**Which thickness of a film with (001) faces gives YbSi (Cmcm) the required density of states near the Fermi level**

We search for the thickness of a film with (001) faces that brings the density of states near the Fermi level of YbSi (Cmcm) to 0.194 states/eV per atom within 0.020 states/eV per atom, using r2SCAN+rVV10 in VASP. We relax all structures with r2SCAN before these calculations. The available runs cover 5.8, 7.7, 9.6 and 11.5 Å and no settings in between.

Starting at 5.8 Å, the result is 1.050 states/eV per atom.
The search opens at the extreme end of the range, and the result there is too high. That leaves settings on one side only. We run 9.6 Å next and obtain 0.242 states/eV per atom.
The step helps but does not reach the target. The next run, at 11.5 Å, gives 0.194 states/eV per atom.
This is close enough to 0.194 states/eV per atom to meet the tolerance, so no further runs follow.

The runs described above appear below in chronological order.

```json
[
  {"thickness (Å)": 5.8, "DOS within 0.2 eV of the Fermi level (states/eV per atom)": 1.050},
  {"thickness (Å)": 9.6, "DOS within 0.2 eV of the Fermi level (states/eV per atom)": 0.242},
  {"thickness (Å)": 11.5, "DOS within 0.2 eV of the Fermi level (states/eV per atom)": 0.194}
]
```